Adjusting the biaxial strain in the (001) plane to reach a required minimum direct gap of AlN (zinc blende)

At which biaxial strain in the (001) plane does the minimum direct gap of AlN (zinc blende) come to 4.21 eV, within 0.01 eV? This was determined from PBE calculations in FLEUR MaX-R8.1. The structures used were not relaxed with the present method but had been relaxed earlier with PBEsol. Only a fixed set of settings can be used for the runs, namely -1.6, -0.8, 0, +0.8 and +1.6 %.

At 0 %, a value of 4.13 eV is obtained. Too low a value is obtained. To find the direction, a further run was made at +0.8 %, with a result of 4.03 eV. A straight line through the last two runs reaches the target at about −0.64 %. The nearest available setting is −0.8 %, which gives 4.17 eV. From a straight line through the two most recent results, the target should be met near −1.26 %. The run was made at −1.6 %, the nearest possible setting, giving 4.21 eV. The result is close enough to the target of 4.21 eV, and four runs were needed in total.